Target: a band gap of 0.84 eV within 0.20 eV, among 11 crystals that contain bromine. Each candidate is calculated in turn with r2SCAN+rVV10 in the unnamed plane-wave code.

Candidates and their known mean atomic mass:

| candidate | structure | mean atomic mass (u) |
|---|---|---|
| TiBr3 | P-1 | 71.9 |
| LaBr2 | P6_3/mmc | 99.6 |
| BeBr2 | Ibam | 56.3 |
| NH4Br | P4/nmm | 16.3 |
| CrBr2 | C2/m | 70.6 |
| Ba2CuO2Br | R-3m | 75.0 |
| HgBr | I4/mmm | 140.2 |
| CsSnBr3 | Pm-3m | 98.3 |
| KBr | CsCl type | 59.5 |
| MnBr2 | R-3m | 71.6 |
| KBr | rock salt | 59.5 |

Earlier results for crystals that contain bromine show that a higher mean atomic mass mostly goes with a smaller band gap. This guides the choice of candidates.

1. The first candidate, NH4Br, gives 4.88 eV.
2. The result is too high, which points to a higher mean atomic mass. The next candidate is therefore Ba2CuO2Br, with a mean atomic mass of 75.0 u, and it gives 2.49 eV.
3. The value is above the target, so the next candidate has a higher mean atomic mass. This is LaBr2 (99.6 u), which gives 0.80 eV.

LaBr2 meets the target with 0.80 eV, after three runs.